## Locating the strain along a shortest lattice vector under uniaxial stress that yields a desired band gap for GaAsP2 (single layer)

This section locates the strain along a shortest lattice vector under uniaxial stress at which the calculated band gap of GaAsP2 (single layer) equals 0.327 eV, within 0.005 eV. All runs use PBEsol in SIESTA. Runs can be carried out only at -0.75, 0, +0.75 and +1.5 %, with no intermediate settings.

A first calculation at 0 % returns 0.292 eV.

This is too low, and one run does not show which direction raises it. A second run at −0.75 % gives 0.259 eV.

Linear estimation from the two latest runs gives about +0.80 %. The nearest available setting is +0.75 %, which returns 0.324 eV.

This value falls inside the tolerance, which concludes the search.